### Finding the share of Cl replaced by Se at which MgZnCl4 (P-4m2) reaches a target distance to the site's neighbours

Calculations with rev-vdW-DF2 in VASP are used to determine the share of Cl replaced by Se at which the distance to the site's neighbours of MgZnCl4 (P-4m2) equals 2.301 Å, within a tolerance of 0.005 Å. Each run must use one of the following settings: 0, 3.12, 6.25 and 12.5 %.

A first calculation is made at 3.12 %. The result is 2.406 Å. The result exceeds the target. With only one run, the direction is not yet known, so 0 % is tried next, giving 2.303 Å. This agrees with the target of 2.301 Å within the tolerance, which concludes the search after two runs.